### Which of the crystals of space group Amm2 has the wanted band gap

Among 14 crystals of space group Amm2, a crystal with a band gap of 3.015 eV, within 0.100 eV, is sought. Each band gap comes from an HSE06 calculation in VASP 6.6.1, done one candidate after another. Relaxation of the structures had been done with r2SCAN in advance.

The mean atomic mass of each candidate is already known and is listed below.

```
candidate,mean atomic mass (u)
TiGeO3,33.70
KHf2BiO6,70.11
Al2GaInN4,36.82
BaTiO3,46.64
B4BiP3,43.14
AlAgS2,49.74
AlAgSe2,73.20
CdAu2GeTe4,136.17
Zr2HfVO8,44.99
ScInN2,46.95
Cu4Hg2GeSnS8,68.95
In12FeOs3,125.27
NbAlPb2O6,63.03
AlAgTe2,97.51
```

The choice is guided by earlier results for crystals of space group Amm2: those with a higher mean atomic mass mostly have a smaller band gap.

For the first candidate, Cu4Hg2GeSnS8, the result is 0.947 eV.

TiGeO3 follows, as its mean atomic mass of 33.70 u is lower and the last result was too low. The result is 2.991 eV.

This matches the target of 3.015 eV within the tolerance, and after two runs the crystal sought has been found.